Using UPET with PET-OMAD-S, we searched for the pressure that brought the minimum optical phonon frequency of TaBe2 (cubic Laves) to 161.15 cm⁻¹, within a tolerance of 1.00 cm⁻¹. Only the settings 0, 3, 6, 9 and 12 GPa were available for the calculations.

At 0 GPa, the initial run resulted in 159.25 cm⁻¹.

An extreme setting was used first, and its result was too low. This left settings on one side only. Of these, 6 GPa was calculated next, with a result of 168.56 cm⁻¹.

Because the target lay between the results at 0 GPa and 6 GPa, the search continued at 3 GPa, which gave 164.00 cm⁻¹.

The search ended without a match. The neighbouring settings 0 GPa and 3 GPa bracketed the target of 161.15 cm⁻¹, yet both results were outside the tolerance. 0 GPa came closest, at 159.25 cm⁻¹, and a straight line between the two results reached the target at roughly 1.2 GPa.